The aim is to find the strain along [001] under uniaxial stress at which the volume per atom of NiPt3Si3Ge (Pm) reaches 15.09 Å³, within 0.01 Å³. This is determined by calculations with PET-OMat-S in UPET. Calculations are available only at the following settings: 0, +1, +2 and +3 %.

At 0 %, the first run yields 14.92 Å³.

It is known that stretching a crystal usually gives it more volume. As the value was too low, the search moved to +1 %, and the result was 14.98 Å³.

Linear estimation from the last two runs places the target near +2.8 %. The closest available setting, +3 %, gives 15.09 Å³.

This is within the tolerance, and the search was stopped after three runs.